Here the question is at which biaxial strain in the (001) plane the volume per atom of In2BP3 (I-4m2) comes to 19.579 Å³ (within 0.040 Å³). Calculations with AM05 in Quantum ESPRESSO 7.5 provide the answer. Runs are available at -3.6, -2.4, -1.2 and 0 % and at no other settings.

The first run, at 0 %, gives 20.180 Å³.

The value so far is too high. Since stretching a crystal usually gives it more volume, the next run moved to -1.2 %, which gave 19.890 Å³.

The linear estimate based on the last two runs is about -2.5 %. Running at -2.4 %, the nearest setting on offer, gives 19.592 Å³.

The result falls within the tolerance, so this setting is the one we keep.